Finding the strain along [010] under uniaxial stress that gives Ge2N2O (Imm2) a desired volume per atom

Here the question is at which strain along [010] under uniaxial stress the volume per atom of Ge2N2O (Imm2) comes to 13.98 Å³ (within 0.03 Å³). Calculations with PBE in Quantum ESPRESSO 7.5 provide the answer. Runs are available at -3, -1.5, 0, +1.5 and +3 % and at no other settings.

A first run at +3 % returns 14.52 Å³. The value so far is too high. Since stretching a crystal usually gives it more volume, the next run moved to +1.5 %, which gave 14.40 Å³. Following a straight line through the two most recent runs, we expect the target around -3.8 %. At -3 %, the nearest available setting, we obtain 13.99 Å³. This meets the target of 13.98 Å³ within the tolerance, which concludes the search.